Which of 10 crystals of four elements has a volume per atom of 30.18 Å³, within 0.70 Å³? We calculate the volume per atom for one candidate at a time, with rVV10 in the unnamed plane-wave code.

The mean atomic mass is already known for every candidate. The table lists it.

| candidate | structure | mean atomic mass (u) |
|---|---|---|
| Sc2TeSeS | Cm | 65.71 |
| HfSi2GeO8 | Pmm2 | 36.27 |
| SnPbTeSe2 | R3m | 122.29 |
| Sb2As4Te8S | C2/m | 106.40 |
| Ge2BiSbSe5 | R3m | 96.76 |
| Mo4Te3Se3S2 | P3m1 | 88.97 |
| GaB2PN2 | Amm2 | 25.06 |
| Cd2FeBr5Cl | P3m1 | 79.52 |
| TaNbPdSe6 | Cm | 94.90 |
| TaSi4Ge2C3 | P3m1 | 47.46 |

We choose the next candidate with a rule from earlier results. For crystals of four elements, the volume per atom is mostly larger when the mean atomic mass is higher. The first candidate is Cd2FeBr5Cl. Its volume per atom comes out as 27.21 Å³. This lies below the target. So we move to a higher mean atomic mass. TaNbPdSe6 has 94.90 u and gives 23.01 Å³. The result for TaNbPdSe6 moved away from the target, against the rule of thumb. So the mean atomic mass is not all that counts. We continue the search. Since the result lies below the target, we turn to a crystal with a higher mean atomic mass. This is SnPbTeSe2, at 122.29 u, and it gives 30.28 Å³. This crystal meets the target of 30.18 Å³. The search ends after three runs.